**Adjusting thickness of a film with (100) faces to reach a chosen mean nearest-neighbour distance in W2MoSi6 (C2/m)**

This workflow looks for the thickness of a film with (100) faces that brings the mean nearest-neighbour distance of W2MoSi6 (C2/m) to 2.49 Å, allowing a deviation of 0.01 Å, and answers the question with MACE-MPA-0 calculations in MACE. Runs are possible only at the following settings: 3.9, 7.8, 11.7 and 15.6 Å.

A first calculation at 11.7 Å yields 2.57 Å. As the result is too high and the direction of change is not yet known, the workflow tries 7.8 Å next and obtains 2.56 Å.

The value approached the target but did not reach it, so the next run is made further along, at 3.9 Å, giving 2.49 Å. Since the result falls inside the tolerance, the search is complete after three runs.